Goal: a lattice parameter c of 4.76 Å for SnO (P4/nmm), within 0.01 Å, by choosing the share of O replaced by N. Method: r2SCAN+D3(BJ), run in the unnamed plane-wave code. Runs are available only at 0, 5, 12.5 and 25 %.

The first run, at 25 %, gives 4.67 Å. The first run used an extreme setting. Its value is too low. Only settings on one side remain. The next run uses 5 %. It gives 4.76 Å. The result is close enough to 4.76 Å. The search is complete after two runs.